There are 12 crystals that contain phosphorus to choose from. We want one with an effective electron mass of 0.48 mₑ, give or take 0.03 mₑ. We calculate one candidate at a time with PBEsol in VASP.

We already have the band gap for each candidate from earlier calculations. Here they are.

| candidate | structure | band gap (eV) |
|---|---|---|
| NaPF6 | Fm-3m | 7.23 |
| AlGaIn2As3P | Cm | 0.45 |
| Ba2SbPO6 | Fm-3m | 1.87 |
| Ca2PCl | P3m1 | 1.86 |
| InPO4 | P3_121 | 3.15 |
| ScAlP2 | P-4m2 | 0.90 |
| MgGeP2 | I-42d | 1.29 |
| Al2GaSbP2 | Cm | 0.70 |
| B4Sb2AsP | R3m | 0.42 |
| GaIn2P3 | I-4m2 | 0.76 |
| Ta2NbPO10 | Cm | 2.17 |
| Al5B2P7 | R3m | 0.93 |

For crystals that contain phosphorus, earlier results show that the band gap and the effective electron mass mostly rise together. So a larger band gap points to a larger effective electron mass. I chose candidates with this in mind. Our first candidate is MgGeP2, with a calculated effective electron mass of 0.35 mₑ. That value is too low. We move to a larger band gap and take Ba2SbPO6, whose band gap is 1.87 eV. The result is 0.39 mₑ. Fitting a straight line to the last two results, we expect the target at a band gap of about 3.17 eV. The best match left is InPO4, with 3.15 eV. This gives 0.49 mₑ. The value is close enough to 0.48 mₑ. This crystal is the answer.